Data on MgSiN2 (Pna2_1): minimum direct gap versus thickness of a film with (010) faces

The aim here is to find the thickness of a film with (010) faces at which the minimum direct gap of MgSiN2 (Pna2_1) reaches 3.15 eV within 0.01 eV, using PBEsol calculations in VASP 6.6.1. Runs are available at 6.5, 9.7, 12.9 and 16.2 Å and at no other settings, which means the setting in question can only be one of these.

A first calculation at 16.2 Å yields 3.28 eV. With the first run placed at an extreme setting and its result too high, the remaining choices all lay on one side of it. The search therefore continued with 9.7 Å, and the result there was 3.15 eV. Since the value is within the tolerance, the search ends at this run, having used two runs in total.